The aim is to find the biaxial strain in the (001) plane that gives KGaSe2 (I-42d) a minimum direct gap of 3.11 eV, to within 0.01 eV. Runs with GLLB-SC in GPAW settle the question. The crystal structures were relaxed with r2SCAN before these calculations. Runs are available only at the following settings: 0, +0.8, +1.6 and +2.4 %.

The first run, at +0.8 %, gives 3.21 eV.

That is too high. One run does not show which way to go, so a second run follows at +1.6 %. It gives 3.11 eV. That is within the tolerance of the target, so the search ends after two runs in total.